This search aimed to find the pressure that brings the density of GaIn3Pt2 (P-4m2) to 10.759 g/cm³, within 0.020 g/cm³. All runs used PBE in VASP. The possible settings were 0, 1.5, 3 and 4.5 GPa, and runs were restricted to these.

The first run, at 1.5 GPa, gave 10.461 g/cm³. Because pressure raises the density and the last result was too low, the next setting followed directly: 3 GPa. Its run gave 10.611 g/cm³. The last two runs, joined by a straight line, pointed to about 4.5 GPa. The next run was at 4.5 GPa, the nearest available setting, and gave 10.753 g/cm³. With 10.753 g/cm³ at 4.5 GPa, the 10.759 g/cm³ target was reached in three runs.